## Finding the biaxial strain in its plane that gives WMoS4 (single layer) a target band gap

At which biaxial strain in its plane does the band gap of WMoS4 (single layer) reach 1.632 eV, within 0.030 eV? Calculations with PBE in VASP answer this. Calculations are available only at the following settings: -1.5, -0.75, 0, +0.75 and +1.5 %.

We start at -1.5 % and obtain 1.790 eV.

Starting at an extreme setting gave a value above the target. The remaining candidates therefore all lie on one side, and -0.75 % is tried next. The result is 1.782 eV.

The last step went the right way but not far enough, so +0.75 % comes next. It gives 1.562 eV.

A straight line through the last two runs reaches the target at about +0.27 %. The nearest available setting is 0 %, which gives 1.714 eV.

No available setting reaches the tolerance. The results for 0 % and +0.75 %, which are neighbours, lie on either side of the target of 1.632 eV. Choosing the closer one gives +0.75 % with 1.562 eV. On a straight line between them the target lies at about +0.40 %.

The following table summarises each of these runs in the order in which they were made.

```
strain (%),band gap (eV)
-1.5,1.790
-0.75,1.782
0.75,1.562
0,1.714
```